**Finding the biaxial strain in the (010) plane that gives MnNiB2P2 (Pm) the wanted strain normal to the plane**

At what biaxial strain in the (010) plane does MnNiB2P2 (Pm) reach a strain normal to the plane of 2.051 %, within 0.200 %? To find out, I run calculations with MACE-MPA-0 in MACE. For reference, the settings that can be run are -2.4, -1.2, +1.2 and +2.4 %. Values in between cannot be computed directly.

First run: at +1.2 %, the value is -0.902 %. The value so far is too low. Since a crystal that is stretched in a plane usually gets thinner across it, the next run moves to -1.2 %, which gives 1.006 %.

Linearly, the last two runs point to about -2.5 %. The run at -2.4 %, as close as the settings allow, gives 2.126 %. With this result inside the tolerance, the search is complete after three runs.